Let's find, for CdTe (zinc blende), the share of Cd replaced by Zn at which the maximum zone-centre vibration frequency is 248 cm⁻¹, allowing 4 cm⁻¹ either way. The calculations are done with Stillinger-Weber in LAMMPS. Our options for the calculation are 0, 25, 50, 75 and 100 %. Any answer has to be one of these.

The first run, at 50 %, gives 262 cm⁻¹. That's too high, and from one run we can't tell which way to move, so the next run is at 100 %. It gives 280 cm⁻¹. A linear estimate from the last two runs points to about 11 %. Taking the nearest available setting, 0 %, we get 204 cm⁻¹. With the target somewhere between 0 % and 50 %, we pick 25 % between them, and the result is 249 cm⁻¹. Here the result is inside the tolerance, and the search is done after four runs. If we interpolate between the runs, we'd hit exactly 248 cm⁻¹ at roughly 24.4 %.

Now lining up the runs in the order they were made gives the following table.

| share replaced (%) | max. vibration at Γ (cm⁻¹) |
|---|---|
| 50 | 262 |
| 100 | 280 |
| 0 | 204 |
| 25 | 249 |